The task is to find, among 16 crystals that contain germanium, a crystal whose band gap is 2.81 eV, with a tolerance of 0.20 eV. Each candidate is calculated in turn using HSE06@PBE in GPAW. Before these calculations, the structures were relaxed with PBEsol. The mean atomic mass is already known for every candidate and is listed in the table below.

<table>
<tr><th>candidate</th><th>structure</th><th>mean atomic mass (u)</th></tr>
<tr><td>Li8SiGeO8</td><td>Amm2</td><td>15.8</td></tr>
<tr><td>SiGeSn2O8</td><td>I-4</td><td>38.8</td></tr>
<tr><td>GeSeS</td><td>P1</td><td>61.2</td></tr>
<tr><td>Ge5Te3S2</td><td>Cm</td><td>81.0</td></tr>
<tr><td>Ba6SiGeO10</td><td>I-42m</td><td>60.3</td></tr>
<tr><td>K2GeF6</td><td>P-3m1</td><td>29.4</td></tr>
<tr><td>Mg2GeO4</td><td>spinel</td><td>26.5</td></tr>
<tr><td>GeC2O6</td><td>C222</td><td>21.4</td></tr>
<tr><td>Ge5SnTe6</td><td>Pm</td><td>104.0</td></tr>
<tr><td>Ge2CO6</td><td>C2</td><td>28.1</td></tr>
<tr><td>Hf2SiGeO8</td><td>Immm</td><td>48.8</td></tr>
<tr><td>GeSnO2</td><td>P4mm</td><td>55.8</td></tr>
<tr><td>InAgGe2O6</td><td>R-3</td><td>46.4</td></tr>
<tr><td>SiGe3O8</td><td>R-3</td><td>31.2</td></tr>
<tr><td>Zr2HfGeO8</td><td>I-4</td><td>46.8</td></tr>
<tr><td>MgGeO3</td><td>R-3</td><td>29.0</td></tr>
</table>

Since earlier results for crystals that contain germanium show the band gap mostly to be smaller when the mean atomic mass is higher, the candidates are chosen with this in mind.

First, Ge2CO6 is calculated, giving 5.70 eV.

That is too high, so the next candidate is a crystal with a higher mean atomic mass: GeSnO2, whose mean atomic mass is 55.8 u. It gives 1.17 eV.

From the last two results, a straight line suggests a mean atomic mass of about 45.8 u. The remaining candidate closest to this is InAgGe2O6 (46.4 u), giving 2.82 eV.

The result fits the target, so this is the crystal in question. In all, three runs were made.